Adjustment of strain along [001] under uniaxial stress to reach a target density in WMo3Te8 (Pmm2)

The aim is to determine at which strain along [001] under uniaxial stress the density of WMo3Te8 (Pmm2) reaches 8.04 g/cm³, within 0.01 g/cm³. This is addressed with calculations at the rev-vdW-DF2 level in VASP 6.6.1. Calculations are available only at -2, -1, 0, +1 and +2 %.

The first run, at 0 %, gives 8.14 g/cm³. Because stretching a crystal usually lowers its density, a value that is too high points to +1 % as the next setting. This run gives 8.09 g/cm³. A straight line through the last two runs reaches the target at about +2.0 %. The nearest available setting lies at +2 %, where the result is 8.04 g/cm³. The result meets the target of 8.04 g/cm³ within the tolerance, so the search stops after three runs.